This search fixes the biaxial strain in the (0001) plane for which BeTe (wurtzite) reaches a strain normal to the plane of −0.320 %, give or take 0.040 %. Calculations: RPBE, GPAW. The only settings we can calculate are -1.5, -0.75, +0.75 and +1.5 %.

The run at +0.75 % gives −0.222 %.

The value so far is too high. Since a crystal that is stretched in a plane usually gets thinner across it, the next run moves to +1.5 %, which gives −0.439 %. Between the neighbouring settings +0.75 % and +1.5 %, the result passes −0.320 %, but neither run lands within the tolerance. The closest setting is +0.75 % with −0.222 %. A linear estimate places the target at roughly +1.09 %.